In this section I look for the biaxial strain in the (001) plane that brings the volume per atom of Mg2CdO3 (Immm) to 11.641 Å³, within 0.050 Å³, with calculations done in SIESTA at the optB88-vdW level. Only the settings -3, -1.5, 0, +1.5 and +3 % were available for the runs.

I started with a run at -3 %, which gives 10.657 Å³.

Physics gives a clear hint here: stretching a crystal usually gives it more volume. With the value too low, the next setting to try was 0 %, and it produced 11.116 Å³.

The last two runs give a straight line that meets the target at roughly +3.4 %, and the run at the closest available setting, +3 %, gives 11.611 Å³.

That is within the tolerance, so this run concluded the search.